At which biaxial strain in the (0001) plane does the density of LiAlS2 (P3m1) come to 2.09 g/cm³, within 0.01 g/cm³? I answered this with WC calculations in SIESTA 5.4.2. The available settings are -3, -1.5, 0, +1.5 and +3 %. No runs are possible between or beyond these values.

I started at +1.5 %, which gave 2.02 g/cm³.

The value so far is too low. Since stretching a crystal usually lowers its density, I moved to -1.5 %, which gave 2.09 g/cm³.

Since this lies within the tolerance, no further runs were needed. The search took two runs in total.